The task is to find, among 12 chlorine-doped crystals, one with a substitution energy of 5.052 eV ± 0.200 eV. The candidates are calculated one after another with r2SCAN in VASP 6.6.1.

The distance to the site's neighbours of each candidate is known from earlier calculations and is listed below.

```
candidate,crystal structure,defect,mean distance to neighbours (Å)
Sr3Hf2TaO9,P4/mmm,"Cl-doped, cell of 30 atoms",2.4374
Zn2SeS,R3m,"Cl-doped, cell of 32 atoms",2.5726
CsAg2Br3,Cmcm,"Cl-doped, cell of 24 atoms",2.7424
Zr4CN3,P2/m,"Cl-doped, cell of 32 atoms",2.5169
Nb2SnC,P6_3/mmc,"Cl-doped, cell of 32 atoms",2.3924
CuAgS,Pnma,"Cl-doped, cell of 24 atoms",2.7490
PbO2,rutile,"Cl-doped, cell of 24 atoms",2.6063
BP,wurtzite,"Cl-doped, cell of 72 atoms",2.2587
RbSn2AsBr2,P-6m2,"Cl-doped, cell of 24 atoms",3.2732
Ba2SrSn3O9,P-3m1,"Cl-doped, cell of 30 atoms",2.5325
PtBiTe,P2_13,"Cl-doped, cell of 24 atoms",2.8627
Al2O3,R-3c,"Cl-doped, cell of 40 atoms",2.2200
```

For chlorine-doped crystals, earlier results suggest that a larger distance to the site's neighbours usually comes with a lower substitution energy, so the choice follows that trend. The search begins with Cl-doped CsAg2Br3, and the result is -0.122 eV. The last value is too low. Choosing a smaller distance to the site's neighbours leads to Cl-doped BP, with a distance to the site's neighbours of 2.2587 Å, which gives 5.005 eV. This matches the target of 5.052 eV within the tolerance. The crystal sought has been found.